Using GPAW with GLLB-SC, we vary the pressure for LiTa2AgO6 (Cmmm) until its minimum direct gap comes to 3.854 eV, within 0.010 eV. Before these calculations, all structures were relaxed with a different method, PBE. Calculations can be done at 0, 2, 4 and 6 GPa only, which sets the resolution of the answer.

Starting from 6 GPa, the calculation returns 3.789 eV.

Run one was made at the edge of the available settings. Its value was too low, which leaves settings on one side only. Setting 2 GPa comes next and gives 3.934 eV.

From the last two runs, a linear estimate gives 4.2 GPa. At 4 GPa, the closest available setting, the result is 3.858 eV.

The result is close enough to 3.854 eV, and no further runs are needed.